# Screening crystals of the Cu3Au type for a given maximum atomic spin moment

Among 10 crystals of the Cu3Au type, we look for one whose maximum atomic spin moment is 1.80 μB, to within 0.08 μB. Each candidate is calculated separately with PBEsol, using FLEUR MaX-R8.1. Before these calculations, the structures were relaxed with a different method, PBE.

Earlier calculations provide the density of states near the Fermi level of every candidate, which we collect here.

\begin{tabular}{lr}
\hline
candidate & DOS within 0.2 eV of the Fermi level (states/eV per atom) \\
\hline
VPd3 & 1.21 \\
Fe3Pt & 1.13 \\
TiCo3 & 1.16 \\
Co3Ru & 1.60 \\
FeIr3 & 1.30 \\
Fe3Pd & 1.13 \\
NiPt3 & 1.68 \\
Mn3Ni & 1.40 \\
Co3Rh & 1.34 \\
Fe3Ni & 1.26 \\
\hline
\end{tabular}

In earlier results for crystals of the Cu3Au type, crystals whose density of states near the Fermi level is higher mostly have a maximum atomic spin moment that is smaller. This gives us a reasonable order in which to try the candidates.

Our starting candidate is Fe3Ni. Its maximum atomic spin moment turns out to be 2.55 μB. That lies above the target, so we look for a higher density of states near the Fermi level. The choice is Mn3Ni, whose density of states near the Fermi level is 1.40 states/eV per atom, and the result is 0.00 μB. A linear estimate gives a density of states near the Fermi level of about 1.30 states/eV per atom. Among the remaining candidates, FeIr3 comes closest at 1.30 states/eV per atom. It gives 2.74 μB. The last two results give a linear estimate. The target should lie at a density of states near the Fermi level of about 1.33 states/eV per atom. Among those left, Co3Rh is closest at 1.34 states/eV per atom. It yields 1.81 μB. This crystal is the one we were looking for, so the search ends here.